Which of 11 crystals of space group Cm has a formation energy of -1.09 eV/atom, within 0.05 eV/atom? I calculate the formation energy with PBE in the unnamed code, one candidate at a time. I already have the mean atomic mass for every candidate, as listed here.

| candidate | mean atomic mass (u) |
|---|---|
| Ti2Nb3CrN6 | 42.5 |
| Si5Sn2Pb | 73.1 |
| GaIn2Sb3 | 110.8 |
| YScGa2N4 | 41.2 |
| GaIn2P3 | 65.4 |
| AlIn3Sb2P2 | 84.6 |
| Al3In2CuO8 | 35.9 |
| WMoN2 | 77.0 |
| Si3Ge3Sn2 | 67.4 |
| AlGa4Sb3AsP | 77.7 |
| W5Mo2C7 | 85.4 |

Earlier results for crystals of space group Cm show that those with a higher mean atomic mass mostly have a higher formation energy. I used this to choose among the candidates.

1. Si3Ge3Sn2 comes first, and its formation energy is 0.16 eV/atom.
2. The result is too high. I move to a lower mean atomic mass and try Al3In2CuO8 (35.9 u), which gives -2.09 eV/atom.
3. From a straight line through the last two points, the target should lie at a mean atomic mass of about 49.9 u. Among the remaining crystals, Ti2Nb3CrN6 at 42.5 u is closest. It gives -1.12 eV/atom.

This crystal meets the target of -1.09 eV/atom, which ends the search.